# Selecting among films with (100) faces by ionisation energy

The goal is an ionisation energy of 5.935 eV, within 0.200 eV, and the candidates are 10 films with (100) faces. Calculations with LAK in VASP are done for one candidate at a time. The structures used here come from an earlier relaxation with r2SCAN. The following table gives the band gap of the candidates, based on earlier calculations.

| candidate | crystal structure | film | band gap (eV) |
|---|---|---|---|
| Si5Ge(100) | Imm2 | 7.8 Å, H-capped | 1.78 |
| HfSnO4(100) | Cmmm | 13.5 Å | 2.09 |
| SnO2(100) | Pbcn | 9.5 Å | 1.76 |
| KMgBi(100) | P4/nmm | 12.2 Å | 0.50 |
| InAlN2(100) | Pna2_1 | 8.6 Å | 1.40 |
| Zn2AgBO4(100) | I-42m | 11.8 Å | 1.14 |
| Si2Ge3Sn(100) | Pmn2_1 | 8.1 Å, H-capped | 1.68 |
| GeO2(100) | rutile | 6.6 Å | 3.20 |
| ZrO2(100) | P4_2/nmc | 10.8 Å | 4.06 |
| RbO(100) | Immm | 12.5 Å | 1.43 |

In earlier results for films with (100) faces, the band gap and the ionisation energy mostly rise together, so that a larger band gap tends to mean a higher ionisation energy. The candidates are picked with this in mind. The search begins with SnO2(100). Its ionisation energy is 8.328 eV. That is too high. A candidate with a smaller band gap is needed, so KMgBi(100) (0.50 eV) comes next and gives 3.536 eV. From the last two results, a straight line reaches the target at a band gap of roughly 1.13 eV. The remaining candidate closest to this is Zn2AgBO4(100), at 1.14 eV, and it gives 6.709 eV. The search stops here. Based on the results collected and the rule used for the search, the crystal we are looking for should have a band gap between 0.50 eV and 1.14 eV, but no candidate that has not yet been tried lies in that interval. The nearest value found was 6.709 eV, for Zn2AgBO4(100).